### Log: screening crystals that contain cobalt by Debye temperature

I am searching 8 crystals that contain cobalt for a Debye temperature of 589 K, within 9 K, calculating one candidate at a time with PET-OMat-S in UPET.

Here is the volume per atom of each candidate, as known from earlier work:

| candidate | volume per atom (Å³) |
|---|---|
| TiAl4CoNi2 (Pm) | 14.2 |
| CoMo3 (P4/mmm) | 14.7 |
| NbAlCoNi (Pmmm) | 13.4 |
| AlCo (CsCl type) | 11.6 |
| Co4B3 (C2/c) | 8.3 |
| Co5AuSn6 (P-3m1) | 18.2 |
| CoNi2Cu2 (I4/mmm) | 11.2 |
| TaNbCo4 (R-3m) | 12.6 |

Previous results for crystals that contain cobalt link a larger volume per atom with a lower Debye temperature in most cases, and I choose the next candidate with that in mind.

1. I started with NbAlCoNi and got 382 K.
2. The result is below the target, so I picked Co4B3, with a smaller volume per atom of 8.3 Å³. Result: 585 K.

That matches 589 K within tolerance, so I have my crystal.